Matching a desired minimum direct gap within crystals of two elements

The aim is to identify, from 8 crystals of two elements, a crystal whose minimum direct gap equals 2.11 eV with a tolerance of 0.20 eV. Candidates are calculated one after another with RPBE in ABINIT 10.8.3. For each candidate, the mean nearest-neighbour distance is already available from earlier calculations and is reported below.

| candidate | structure | mean nearest-neighbour distance (Å) |
|---|---|---|
| CdS | zinc blende | 2.601 |
| SiO2 | rutile | 1.774 |
| AlP | zinc blende | 2.399 |
| InP | wurtzite | 2.603 |
| BaO | rock salt | 2.827 |
| SiO2 | P6_222 | 1.625 |
| BaTe | rock salt | 3.591 |
| Li2Te | antifluorite | 2.859 |

The choice of candidates is guided by the observation, from earlier results for crystals of two elements, that a larger mean nearest-neighbour distance tends to coincide with a smaller minimum direct gap. BaO is calculated first and gives 2.33 eV. With the value too high, a larger mean nearest-neighbour distance is sought, and Li2Te (2.859 Å) is selected. It returns 3.12 eV. The result for Li2Te moved away from the target, contrary to the rule of thumb, indicating that the mean nearest-neighbour distance alone does not determine the outcome. The search therefore continues. Since the result lies above the target, the next candidate should have a larger mean nearest-neighbour distance. The choice is BaTe (3.591 Å), giving 2.16 eV. The result agrees with 2.11 eV within the tolerance, so this crystal is the one sought.